Task: search 10 crystals of space group Pmmm for a band gap of 3.12 eV within 0.09 eV, running HSE06@PBE in GPAW 26.7.0 for one candidate at a time. A separate method, r2SCAN, was used to relax the structures first. Known beforehand is the mean atomic mass of every candidate:

| candidate | mean atomic mass (u) |
|---|---|
| Ca3SnSe4 | 69.35 |
| CsPbI2Br | 134.76 |
| CsSnI2Br | 117.06 |
| Cs2CdPbBr3Cl3 | 93.15 |
| SiGe2SnO8 | 35.00 |
| CsGeI2Br | 107.85 |
| TlPbI2Br | 149.06 |
| ZrSiGeSnO8 | 36.55 |
| Cs3NaH4 | 53.22 |
| NaLi3H4 | 5.98 |

Guide: in earlier results for crystals of space group Pmmm, the band gap is mostly smaller where the mean atomic mass is higher.

Calculating NaLi3H4 first yields a band gap of 4.39 eV.

Too high, so the next pick has a higher mean atomic mass: Cs3NaH4, 53.22 u, giving 2.56 eV.

Linear estimate from the last two results: a mean atomic mass of about 38.76 u. The closest remaining candidate is ZrSiGeSnO8, at 36.55 u. It gives 3.16 eV.

This is the crystal sought, found after three runs.